The target is a net spin moment per atom of 0.736 μB, within 0.080 μB. The candidates are 14 films with (100) faces. Each is calculated in turn with WC in SIESTA 5.4.2. The structures used here come from a relaxation with PBEsol.

From earlier calculations we have the following densities of states near the Fermi level.

| candidate | crystal structure | film | DOS within 0.2 eV of the Fermi level (states/eV per atom) |
|---|---|---|---|
| TiVO4(100) | P-42_1m | 4.6 Å | 0.4 |
| LaMnRuSi2(100) | I-4m2 | 4.1 Å | 0.9 |
| Mn2Fe2Co(100) | C2/m | 11.5 Å | 1.2 |
| V5Se2O8(100) | – | 11 Å, Se at the surface | 0.5 |
| Fe3NiP2(100) | Pmn2_1 | 7.0 Å | 0.8 |
| FeCoNi(100) | I4mm | 3.7 Å | 1.2 |
| VO2(100) | – | 11 Å, O at the surface | 0.4 |
| Co2C(100) | Pnnm | 10.8 Å | 0.9 |
| Mn2As(100) | P4/nmm | 8.9 Å | 0.7 |
| FeCo2Ni(100) | I-4m2 | 3.5 Å | 1.3 |
| CoCu4(100) | C2/m | 11.0 Å | 0.8 |
| HfVO4(100) | P-42_1m | 4.7 Å | 0.5 |
| V5S2O8(100) | – | 11 Å, S at the surface | 0.4 |
| MnFeNi(100) | I4mm | 3.6 Å | 1.2 |

We limit the rule to films with (100) faces. For these, earlier results show that a higher density of states near the Fermi level mostly means a larger net spin moment per atom. The next candidate is chosen accordingly.

The first calculation is for CoCu4(100). It yields 0.305 μB. The value falls short of the target. We pick a higher density of states near the Fermi level. LaMnRuSi2(100) has 0.9 states/eV per atom and yields 0.700 μB. That is the crystal we wanted. The search took two runs.